The question was at which pressure the minimum direct gap of SrZrSnPbO6 (P4/mmm) reaches 2.56 eV, within 0.02 eV. We answered it with PBEsol calculations in Quantum ESPRESSO. Calculations could be set up at 0, 2.5, 5 and 7.5 GPa and at no other settings.

The first run, at 7.5 GPa, gave 2.68 eV.
After the first run at the end of the range gave too high a value, the only settings left were on one side of it. We ran 5 GPa next. The result was 2.56 eV.
It lay within the tolerance, and the search stopped there.